## The uniaxial stress of CoNiCuSn (P2_1/m) as a function of the strain along [001] under uniaxial stress

To find out at which strain along [001] under uniaxial stress the uniaxial stress of CoNiCuSn (P2_1/m) equals -1.2 GPa to within 0.3 GPa, a series of MACE-MPA-0 calculations was run in MACE. Only the settings -1.5, -0.75, +0.75 and +1.5 % were available for the runs.

At +1.5 %, the first calculation gives 2.3 GPa. Physics gives a clear hint here: more stretching needs more tensile stress. With the value too high, the next setting to try was +0.75 %, and it produced 1.3 GPa. The previous step went the right way without getting far enough, and so the next run at -1.5 %, further on, gives -2.9 GPa. From a linear estimate based on the last two runs, the target should be reached at about -0.59 %. Running at the nearest available setting, -0.75 %, gives -1.4 GPa. That is within the tolerance, so this run concluded the search.